At which pressure does the lattice parameter c of TiWGe (P-62m) come to 3.23 Å, within 0.01 Å? This is determined here with PBEsol calculations carried out in GPAW 26.7.0. For this question, the available settings are 0, 3, 6 and 12 GPa. Runs at any setting in between cannot be made.

At 0 GPa, the first run gives a value of 3.27 Å.

Pressure usually shortens the lattice parameters, as is known from physics. With the current value too high, this fixes the side on which the next setting lies, and 3 GPa was therefore run. Its result was 3.25 Å.

Drawing a straight line through the last two runs places the target near 6.0 GPa. The closest setting that can be used is 6 GPa, and there the result is 3.23 Å.

This is close enough to the target to end the search, which took three runs in total.